The question is which strain along [010] under uniaxial stress gives Ti2TaVSi4 (Pmmm) a uniaxial stress of 1.127 GPa, allowing 0.200 GPa. It is settled by PBEsol calculations in CP2K. The data cover the settings -1.5, -0.75, +0.75 and +1.5 % and no others.

At -1.5 %, the starting point, the result is -2.470 GPa. The value so far is too low. Since more stretching needs more tensile stress, the next setting is +0.75 %, on the side this points to. It gives 1.100 GPa. With that, the result lies within the tolerance, and the search stops after two runs.